### Finding the right biaxial strain in the (001) plane for a target Fermi velocity of TaNbRu2 (P4/mmm)

We want to find the biaxial strain in the (001) plane at which TaNbRu2 (P4/mmm) has a Fermi velocity of 3.95 ×10⁵ m/s, to within 0.03 ×10⁵ m/s. The calculations use PBE in FLEUR MaX-R8.1. For the structures, we relied on a prior relaxation with PBEsol. Calculations can be done at -1.6, -0.8, 0, +0.8 and +1.6 % and at no other settings.

A first run at +0.8 % comes out at 3.82 ×10⁵ m/s. Too low so far. A second run at -0.8 %, to learn the direction, gives 4.10 ×10⁵ m/s. A straight line through the last two runs reaches the target at about +0.06 %. The nearest available setting is 0 %, and it gives 3.97 ×10⁵ m/s. This is within the tolerance, and no further runs are needed.

Putting it all together, the runs appear below in the sequence they were carried out.

\begin{tabular}{lr}
\hline
strain (\%) & mean Fermi velocity (×10⁵ m/s) \\
\hline
0.8 & 3.82 \\
-0.8 & 4.10 \\
0 & 3.97 \\
\hline
\end{tabular}